# Hf2GeSnO8 (Cmmm): reaching a target volume per atom by varying the biaxial strain in the (001) plane

Search for Hf2GeSnO8 (Cmmm): at what biaxial strain in the (001) plane is the volume per atom equal to 11.758 Å³, within 0.010 Å³? Each run is a PBEsol calculation in GPAW. Runs are available only at -0.5, 0, +0.5 and +1 %.

The first run is at 0 %. It gives 11.680 Å³.

Current value: too low. It is known that stretching a crystal usually gives it more volume. That points to +1 %, which gives 11.841 Å³.

The last two runs, joined by a straight line, point to about +0.48 %. The closest available setting is +0.5 %, which gives 11.760 Å³.

This meets the target of 11.758 Å³. No further runs.